Target: a transverse speed of sound of 2.6 km/s, within 0.1 km/s. Candidates: 13 crystals that contain arsenic. Each is calculated in turn with PET-OMat-S in UPET. The mean nearest-neighbour distance of each candidate is known from earlier calculations. The values are listed below.

| candidate | structure | mean nearest-neighbour distance (Å) |
|---|---|---|
| VZn2AsO7 | C2/m | 1.803 |
| AlB3As4 | Amm2 | 2.144 |
| Al3BAsP3 | Pmm2 | 2.279 |
| AlGa4As5 | R3m | 2.489 |
| VFeAs2 | P-3m1 | 2.440 |
| AlGaInAs3 | Pm | 2.517 |
| Zn3Al3As2PS3 | Cm | 2.364 |
| Al3AsP2 | I-4m2 | 2.406 |
| AlBSbAs | Pmm2 | 2.311 |
| AlGa3InSb4As | Cm | 2.637 |
| K4BeAsP | R3m | 2.786 |
| Al5GaAs3P3 | Cm | 2.411 |
| AlAs | zinc blende | 2.483 |

Guide for the search: earlier results for crystals that contain arsenic. In these, the transverse speed of sound is mostly lower where the mean nearest-neighbour distance is larger. First, AlBSbAs is tried. Its transverse speed of sound is 3.0 km/s. Too high. The next pick is VFeAs2, whose mean nearest-neighbour distance is larger, at 2.440 Å. It gives 2.8 km/s. The target should lie near a mean nearest-neighbour distance of 2.569 Å, by a straight line through the last two results. AlGaInAs3 has 2.517 Å, the nearest value left. The calculation gives 2.6 km/s. The tolerance is met. This crystal is the result of the search.